Calculations with revTPSS in VASP are used to find which of 8 crystals with the half-Heusler structure reaches a minimum direct gap of 1.07 eV, within 0.03 eV. We go through the candidates one by one. We start from values found in earlier calculations. The following table gives the volume per atom for each candidate.

| candidate | volume per atom (Å³) |
|---|---|
| TiCoSb | 16.430 |
| YPtSb | 23.381 |
| ZrPtSi | 18.728 |
| YNiSb | 20.677 |
| TiPtSi | 16.662 |
| HfPtSi | 18.348 |
| ZrCoSb | 18.256 |
| YPdSb | 23.233 |

For crystals with the half-Heusler structure, earlier results suggest a pattern. Where the volume per atom is larger, the minimum direct gap is mostly smaller. We let this guide the search.

The search opens with YNiSb, whose minimum direct gap turns out to be 1.24 eV.

Too high. To bring the value down, we move to a larger volume per atom. The next candidate is YPdSb with 23.233 Å³, and it gives 1.08 eV.

We are now within the tolerance, so this is the crystal the search was meant to find.